We have been determining, by calculation with PBEsol in Quantum ESPRESSO, which pressure gives MgTiO3 (R-3) a mean nearest-neighbour distance of 1.885 Å to within 0.001 Å. Only the settings 0, 2.5, 5 and 7.5 GPa were available for runs, and no values between them have been computed.

Our starting point was 2.5 GPa, where the calculation gave 1.894 Å. Since pressure usually brings the atoms closer together, and the value found so far was too high, the search shifted to 5 GPa, where the result was 1.889 Å. Drawing a straight line through the two most recent results puts the target near 7.0 GPa. We therefore chose 7.5 GPa, which is as close as the settings allow, and found 1.883 Å. With the neighbouring settings 5 GPa and 7.5 GPa bracketing the target of 1.885 Å but neither result within the tolerance, the search concluded without success. Of the two, 7.5 GPa came nearest, at 1.883 Å. Linear interpolation between them gives an estimate of about 6.7 GPa.